**How the biaxial strain in the (001) plane controls the Fermi velocity of CuSnO2 (P4mm)**

The target is a Fermi velocity of 4.569 ×10⁵ m/s for CuSnO2 (P4mm), with a tolerance of 0.070 ×10⁵ m/s. The setting to be varied is the biaxial strain in the (001) plane. All runs use optB88-vdW in Quantum ESPRESSO. Before these calculations, all structures were relaxed with rev-vdW-DF2. Runs are possible at -1, -0.5, 0, +0.5 and +1 %, and at no other setting.

The search starts at 0 %, which gives 4.260 ×10⁵ m/s. So far the value is too low. To learn which way to go, we calculate at +1 % as well. This gives 3.526 ×10⁵ m/s. The last two runs define a straight line. It meets the target at roughly -0.42 %. The closest setting available is -0.5 %, with a result of 4.608 ×10⁵ m/s. The result is close enough to 4.569 ×10⁵ m/s. The search is complete after three runs.